Screening single layers for a target ionisation energy

The task is to find a crystal with an ionisation energy of 5.98 eV among 10 single layers. A result within 0.10 eV counts. We run HSE06@PBE in GPAW, one candidate at a time. A note on structures. These were relaxed with PBE+D3(BJ) before the calculations here. We already know the band gap of every candidate from earlier calculations. Here they are.

```
candidate,band gap (eV)
PtSe2,1.8
MgZnI4,2.9
Bi4Te4SeS,1.4
MgZnBr4,4.7
ZrHf2S6,2.1
Hf3TeSe5,1.1
GaIn2Se3,2.3
HgSnSe2,2.0
Bi2SbAsTe5Se,0.9
MgZnCl4,6.1
```

Among single layers, a larger band gap mostly goes with a higher ionisation energy. This guides our choice. First up: ZrHf2S6. We get an ionisation energy of 6.90 eV. Since the value exceeds the target, the next candidate should have a smaller band gap. This is Bi2SbAsTe5Se, at 0.9 eV, which yields 5.19 eV. Fit a straight line to the last two points. The target falls at a band gap of roughly 1.5 eV. We pick Bi4Te4SeS (1.4 eV), the nearest one left. We get 5.68 eV. Draw a straight line through the last two results. It puts the target at a band gap of about 1.7 eV. Of the candidates left, PtSe2 comes nearest, at 1.8 eV. It gives 5.94 eV. This crystal is the one we were looking for.